This search looks for the biaxial strain in the (001) plane at which the density of BaAg2Se2 (I4/mmm) equals 6.40 g/cm³, to within 0.01 g/cm³. All runs are done with PBE in CP2K. The search is limited to the settings -2, -1, 0, +1 and +2 %, since runs are possible there and nowhere else.

Starting at +1 %, the calculation gives 6.47 g/cm³. The current result is too high, and stretching a crystal usually lowers its density. The search therefore continues with +2 %, which gives 6.40 g/cm³. This result is close enough to the target, so no further run is needed.